Finding the thickness of a film with (110) faces that gives AlN (zinc blende) the wanted band gap

We look for the thickness of a film with (110) faces that gives AlN (zinc blende) a band gap of 2.799 eV, within 0.060 eV. Each run is an HSE06 calculation in the unnamed plane-wave code. We did not relax the structures with the same method. The relaxation was done before, with r2SCAN. Pick the setting from this list: 4.6, 9.3, 13.9 and 18.6 Å. Other values cannot be run.

Run 1 is at 18.6 Å. We get 4.046 eV. Our first run took an end setting. The value came out too high. So we can only move in one direction. We try 13.9 Å and get 3.957 eV. The last step went the right way, but not far enough. We go further, to 9.3 Å. This gives 3.875 eV. Right direction, too small a step. We continue to 4.6 Å. The result is 2.798 eV. This lies within the tolerance. The search took four runs.